### Screening crystals of space group Cm for a target band gap

This search covers 13 crystals of space group Cm. The target band gap is 1.6 eV, within 0.1 eV. Candidates are calculated one after the other with r2SCAN in VASP. Before these calculations, the structures had been relaxed with PBE. The mean atomic mass is already known for each candidate:

| candidate | mean atomic mass (u) |
|---|---|
| In2Cd3SiO8 | 51.64 |
| GaB5As6 | 47.78 |
| Al4Ga3As6P | 56.97 |
| Al5GaAs6 | 54.51 |
| Ni3Au2Sn2 | 115.35 |
| In2B2PN3 | 40.53 |
| Pd6BiSb3Se4 | 109.19 |
| AlGa4P4N | 44.38 |
| TaNbC2 | 74.47 |
| Zr3Ti3WN7 | 49.94 |
| Al4In3As6P | 66.64 |
| YAl3Ga2N6 | 32.78 |
| MgZnO2 | 30.42 |

Earlier results for crystals of space group Cm show a trend. Those with a higher mean atomic mass mostly have a smaller band gap. This guides the choice of candidates.

1. Run 1 is for YAl3Ga2N6. It gives 2.9 eV.
2. The last result is too high, so the search moves to a higher mean atomic mass. Al4In3As6P (66.64 u) gives 1.3 eV.
3. A linear estimate places the target near a mean atomic mass of 60.29 u. The next candidate is Al4Ga3As6P (56.97 u), the closest of those remaining, with a result of 1.7 eV.

This is the crystal we were looking for. No further candidate is needed.